The question is which of 8 crystals of space group Pm has a minimum direct gap of 1.3 eV, within 0.1 eV. The minimum direct gap is calculated one candidate at a time with PBEsol in VASP.

The candidates and their formation energies, known from earlier calculations, are shown in the table below.

```
candidate     formation energy (eV/atom)
Mg2Sc2AlGaO8                       -3.00
Zn2BeHgTe4                         -0.28
ScGa2InN4                          -0.71
BaCaHf2O6                          -3.43
Y2Al3B3N8                          -1.03
SiC2N4                              0.07
TiSi2SnO8                          -2.54
CuSbSe2O8                          -0.72
```

Earlier results indicate a rule for crystals of space group Pm. Those with a higher formation energy mostly show a smaller minimum direct gap. The search relies on this rule.

We start with BaCaHf2O6. The calculation gives 3.8 eV. The result exceeds the target. So we choose CuSbSe2O8, whose formation energy is higher at -0.72 eV/atom. Its result is 0.6 eV. The target is estimated at a formation energy of about -1.31 eV/atom by a straight line through the last two points, and Y2Al3B3N8, with -1.03 eV/atom, is the closest remaining choice. It gives 1.3 eV. This crystal meets the requirement. The search ends after three runs.